Finding the share of Zn replaced by Mg that gives Zn4CdTe5 (Cm) a chosen band gap

This part searches for a value of the share of Zn replaced by Mg that brings the band gap of Zn4CdTe5 (Cm) to 1.547 eV. Results within 0.040 eV count as a match. The method is PBEsol, and the program is GPAW. We were limited to runs at 0, 37.5, 50, 75 and 100 %.

The search begins at 37.5 %. Here the result is 1.125 eV. The first result is too low. It is not yet clear which way to go. To find out, a run at 50 % follows. It gives 1.216 eV. Following a straight line through the last two points, the target lies near 95 %. The next run is therefore at 100 %. It gives 1.640 eV. The runs at 50 % and 100 % enclose the target. The setting 75 % lies between them. There the result is 1.416 eV. Between 75 % and 100 % there is no further setting. The target of 1.547 eV lies between their two results. Still, both are outside the tolerance. Of the two, 100 % comes closest with 1.640 eV. A linear estimate gives about 90 % for the target.